Sought: a crystal among 15 crystals of space group Pmn2_1 with a Debye temperature of 186 K, to within 20 K. Calculations use PET-MAD-S 1.6 in UPET 0.3.1, one candidate after another. Earlier calculations give the mean nearest-neighbour distance of each candidate, as listed below.

| candidate | mean nearest-neighbour distance (Å) |
|---|---|
| K3AuSi3Ge | 2.7569 |
| IrBiS | 2.4969 |
| TiPdSi2 | 2.5350 |
| Sr2Ca2SiGe | 3.1155 |
| BaSrF4 | 2.5168 |
| InCuSe2 | 2.4595 |
| GaAlN2 | 1.9007 |
| CsPbIBr2 | 3.1828 |
| Nb4CN3 | 2.2013 |
| CsRbBa2I6 | 3.5204 |
| IrSbS | 2.4832 |
| ZrTiSi2 | 2.5276 |
| Pd2SiSn | 2.5388 |
| IrAsS | 2.3786 |
| NbMoO4 | 1.9749 |

Earlier results for crystals of space group Pmn2_1 link mean nearest-neighbour distance and Debye temperature: where the mean nearest-neighbour distance is larger, the Debye temperature is mostly lower. This rule guides the search. IrBiS comes first. Its Debye temperature is 304 K. Too high, so the search moves to a larger mean nearest-neighbour distance. Pd2SiSn, at 2.5388 Å, gives 299 K. That is too high, so a crystal with a larger mean nearest-neighbour distance comes next: K3AuSi3Ge, with 2.7569 Å. It gives 191 K. This crystal is the one that was looked for, so the search ends here.